I ask at which strain along [110] under uniaxial stress the transverse strain of LiAg (CsCl type) reaches 0.4 %, within 0.1 %, and answer this with r2SCAN+D4 calculations in VASP. Calculations were feasible at -2, -1, +1 and +2 % and at no other setting.

I start at -2 % and obtain 0.9 %. At this point my result was too high. It is known that a crystal that is stretched in one direction usually shrinks across it, so the next setting I chose was +1 %, and it yielded -0.3 %. Following a straight line through the last two runs, the target should lie near -0.7 %. The nearest available setting, -1 %, gives 0.4 %. This matches the target of 0.4 % within the tolerance, so I stopped the search after three runs.